Our aim was to tune the strain along [0001] under uniaxial stress until the band gap of AlGa3O6 (R3) came within 0.005 eV of 3.560 eV. All runs were done in Quantum ESPRESSO with RPBE. All crystal structures come from an earlier relaxation with PBEsol. Only the settings -0.75, 0, +0.75 and +1.5 % were possible for the runs.

At 0 %, the result is 3.532 eV. The value is below the target, but from a single run we do not know in which direction to move. A second run at −0.75 % gives 3.559 eV. This meets the target of 3.560 eV within the tolerance, which ends the search.